Here the share of B replaced by Al is varied until the volume per atom of B2AsP (P-4m2) lies within 0.50 Å³ of 21.54 Å³. Every run uses HISS and the unnamed program. Runs are available at 0, 25, 75 and 100 % only, so the answer must be sought among these settings.

Starting at 25 %, the result is 14.47 Å³.

Too low so far. To learn which way the value moves, we add a run at 75 %, which yields 18.89 Å³.

Since the last step helped without reaching the target, we carry on to 100 % and find 21.45 Å³.

The value is now close enough to 21.54 Å³, and no further runs are needed.

Below, the runs just described are set out in the order in which they were carried out.

```
share replaced (%),volume per atom (Å³)
25,14.47
75,18.89
100,21.45
```